We wanted to find the strain along [0001] under uniaxial stress at which NaTi2BiO6 (R3) had a volume per atom of 11.582 Å³, give or take 0.009 Å³. For that we ran PBEsol in GPAW. Only the settings -0.8, 0, +0.8 and +1.6 % are admissible for the calculations.

At 0 %, the starting point, the calculation gave 11.649 Å³. At this point the value was too high. We knew that stretching a crystal usually gives it more volume, so we moved to -0.8 %, which gave 11.586 Å³. This result was close enough to the target of 11.582 Å³, and the search ended after two runs.